# Candidates for a target formation energy among crystals of two elements

Among 15 crystals of two elements, a crystal with a formation energy of 0.3698 eV/atom ± 0.0700 eV/atom is sought. Candidates are calculated one by one with PBEsol in the unnamed code.

The candidates and their mean nearest-neighbour distance, taken from earlier calculations:

```
candidate  structure  mean nearest-neighbour distance (Å)
AlRh         WC type                               2.5395
Nb4C3           R-3m                               2.1811
Mg3N2       P6_3/mmc                               2.0697
AlPt2       P6_3/mmc                               2.5667
SiPb9            R3m                               2.8949
CrNi4           I4/m                               2.4324
Ti5V           P-62m                               2.7738
AlP2          P6/mmm                               2.5280
CaO2            C2/c                               1.7778
WMo2          P4/mmm                               2.7166
MgRh       CsCl type                               2.6698
Rh5Mo          P-62m                               2.6627
Ta2Se5          Cmmm                               2.4882
HfN          WC type                               2.2818
Cd3As2         Pn-3m                               2.7413
```

Among crystals of two elements, a larger mean nearest-neighbour distance mostly goes with a higher formation energy, according to earlier results. The choice of the next candidate follows this trend. Run 1: Nb4C3, formation energy −0.6239 eV/atom. This is too low, so a crystal with a larger mean nearest-neighbour distance is next: Rh5Mo, with a mean nearest-neighbour distance of 2.6627 Å. It gives −0.1757 eV/atom. Since the result falls short of the target, the search turns to SiPb9, whose mean nearest-neighbour distance is larger, at 2.8949 Å. Its result is 0.3675 eV/atom. With a deviation from 0.3698 eV/atom inside the tolerance, this crystal is the one sought.